The task is to find the strain along [010] under uniaxial stress at which SiGeN2O (P2_1) has a uniaxial stress of -2.34 GPa, within 0.50 GPa. The calculations are carried out with PET-OMAD-S in UPET 0.3.1. The runs are restricted to -2, -1, +1 and +2 %, and no other settings can be used.

At +2 %, the first calculation gives 5.27 GPa. At this stage the value is too high. We know that more stretching needs more tensile stress, so we move to +1 % and obtain 2.66 GPa. From a straight line through the two most recent points, the target lies near -0.9 %. At -1 %, the nearest available setting, the result is -2.43 GPa. This result is close enough to the target, so no further runs are needed.